Searching films with (11-20) faces that contain cobalt for a chosen net spin moment per atom

There are 10 films with (11-20) faces that contain cobalt to choose from. We want one whose net spin moment per atom is 0.345 μB, to within 0.040 μB. The net spin moment per atom is calculated for each candidate in turn, with VASP at the r2SCAN level. The crystal structures were relaxed beforehand with PBEsol.

For each candidate, the density of states near the Fermi level is known from earlier calculations. The table lists these values.

```json
[
  {"candidate": "Ba2CoPdAs2(11-20)", "crystal structure": "–", "film": "9 Å, Co at the surface", "DOS within 0.2 eV of the Fermi level (states/eV per atom)": 0.43},
  {"candidate": "CoNi(11-20)", "crystal structure": "WC type", "film": "7.3 Å", "DOS within 0.2 eV of the Fermi level (states/eV per atom)": 0.96},
  {"candidate": "Al3Co(11-20)", "crystal structure": "R-3m", "film": "7.0 Å", "DOS within 0.2 eV of the Fermi level (states/eV per atom)": 0.51},
  {"candidate": "Al2Co(11-20)", "crystal structure": "CdI2 type", "film": "6.9 Å", "DOS within 0.2 eV of the Fermi level (states/eV per atom)": 0.59},
  {"candidate": "CoRu(11-20)", "crystal structure": "R-3m", "film": "9.0 Å", "DOS within 0.2 eV of the Fermi level (states/eV per atom)": 1.14},
  {"candidate": "CoRh(11-20)", "crystal structure": "R-3m", "film": "6.5 Å", "DOS within 0.2 eV of the Fermi level (states/eV per atom)": 0.81},
  {"candidate": "CoCuPt(11-20)", "crystal structure": "P3m1", "film": "6.6 Å", "DOS within 0.2 eV of the Fermi level (states/eV per atom)": 0.61},
  {"candidate": "CoNiCu(11-20)", "crystal structure": "P3m1", "film": "3.7 Å", "DOS within 0.2 eV of the Fermi level (states/eV per atom)": 0.68},
  {"candidate": "CoNiRu(11-20)", "crystal structure": "P3m1", "film": "3.8 Å", "DOS within 0.2 eV of the Fermi level (states/eV per atom)": 1.15},
  {"candidate": "MnCo(11-20)", "crystal structure": "WC type", "film": "6.1 Å", "DOS within 0.2 eV of the Fermi level (states/eV per atom)": 0.91}
]
```

We pick candidates using earlier results for films with (11-20) faces that contain cobalt. In that group, densities of states near the Fermi level and net spin moments per atom mostly rise together.

We start with CoNiRu(11-20). The result is 1.198 μB. Since the value is too high, we look for a lower density of states near the Fermi level. CoRh(11-20) has 0.81 states/eV per atom. It gives 1.450 μB. The rule of thumb fails for CoRh(11-20). Its result moved away from the target, so the density of states near the Fermi level is not the whole story. Since the value is too high, we look for a lower density of states near the Fermi level. Ba2CoPdAs2(11-20) has 0.43 states/eV per atom. It gives 0.377 μB. The result is close enough to the target. So this crystal is the one we wanted.